# Determination of the strain along [010] under uniaxial stress that yields a prescribed volume per atom in Al2In2AsN3 (Cm)

The aim is a volume per atom of 14.852 Å³ for Al2In2AsN3 (Cm), with a tolerance of 0.010 Å³. The required strain along [010] under uniaxial stress is located by a series of LDA calculations in CP2K. The settings considered here are restricted to -2.4, -1.2, 0, +1.2 and +2.4 %.

Starting at 0 %, the calculation gives 14.949 Å³. It is known that stretching a crystal usually gives it more volume. With the current value too high, the calculation was therefore repeated at −2.4 %, which yielded 14.819 Å³. With the target lying between the values at −2.4 % and 0 %, the next calculation is performed at −1.2 % and results in 14.877 Å³. No setting was found that meets the target. The results for −2.4 % and −1.2 %, which are adjacent, enclose 14.852 Å³, yet both lie outside the tolerance. The nearest value, 14.877 Å³, is obtained with −1.2 %, and a straight line between the two results reaches the target at roughly −1.7 %.